## Adjusting the biaxial strain in the (110) plane to reach a target volume per atom in NaBiSeS (I4_1md)

For NaBiSeS (I4_1md), a volume per atom of 23.9 Å³ is wanted, with a tolerance of 0.1 Å³. The biaxial strain in the (110) plane is changed from run to run, and the volume per atom is calculated each time with PBEsol in VASP 6.6.1. It should be kept in mind that runs are possible at -1.5, -1, -0.5 and 0 % and at no other settings.

At 0 %, the first run gives 24.4 Å³.

A value that is too high has been obtained. As stretching a crystal usually gives it more volume, the next run is made at -0.5 %. This run yields 24.2 Å³.

Since the last step was in the right direction but too short, the next run is made at -1 %, further along. It gives 24.1 Å³.

The last step went in the right direction but not far enough. The next run is therefore made further on, at -1.5 %, and gives 23.9 Å³.

The target is therefore met within the tolerance, and the search ends here after four runs.